The maximum zone-centre phonon frequency without LO shift of Ge (P6_3/mmc) is to be brought to 287.4 cm⁻¹, within 0.8 cm⁻¹, by adjusting the biaxial strain in the (0001) plane. Each setting is calculated with PBE using GPAW 26.7.0. Calculations are available only at the following settings: -3, -2, -1 and 0 %.

A first calculation at −3 % gives 299.9 cm⁻¹. The first run was made at a setting at one end of the range, and its value was too high, so only settings on one side remain. The next run therefore uses −2 %, which gives 293.8 cm⁻¹. On a straight line through the two latest runs, the target falls at about −1.0 %. At −1 %, the nearest setting, the value is 287.4 cm⁻¹. That is close enough to 287.4 cm⁻¹, and no further runs are made. In total three runs were needed.